Goal: find the biaxial strain in the (001) plane at which HfN (rock salt) has a Fermi velocity of 11.20 ×10⁵ m/s within 0.01 ×10⁵ m/s, using r2SCAN calculations in the unnamed code. At settings other than -2.4, -1.6, -0.8 and 0 %, no runs can be done.

A first calculation at 0 % returns 11.13 ×10⁵ m/s. With the first run at a limit of the range and its value too low, the remaining choices all lie on one side. The run at −1.6 % yields 11.25 ×10⁵ m/s. By a linear estimate, the target lies at about −0.93 %. Running at the nearest setting, −0.8 %, yields 11.20 ×10⁵ m/s. The target of 11.20 ×10⁵ m/s is met within the tolerance, and the search is complete after three runs.